# Finding the pressure that gives SrCaZr2O6 (Imm2) a chosen lattice parameter b

At which pressure does SrCaZr2O6 (Imm2) reach a lattice parameter b of 7.89 Å, within 0.02 Å? We answer this with SevenNet-0+D3(BJ) calculations in SevenNet. We can run at 0, 5, 10, 15 and 20 GPa only.

The first run, at 0 GPa, gives 8.12 Å. Next comes 5 GPa, chosen because pressure usually shortens the lattice parameters and the value so far is too high. This run gives 8.03 Å.

Next, a linear estimate: about 12.8 GPa. The nearest available setting is 15 GPa, and it gives 7.85 Å. Next comes 10 GPa, between 5 GPa and 15 GPa, where the target lies. It gives 7.94 Å. No setting reaches the target. 10 GPa and 15 GPa are neighbours, and 7.89 Å lies between their results, yet neither falls within the tolerance. The closest is 15 GPa, with 7.85 Å, and a straight line between the two results meets the target at about 12.8 GPa.

The following table gives each run in turn, from first to last.

\begin{tabular}{lr}
\hline
pressure (GPa) & b (Å) \\
\hline
0 & 8.12 \\
5 & 8.03 \\
15 & 7.85 \\
10 & 7.94 \\
\hline
\end{tabular}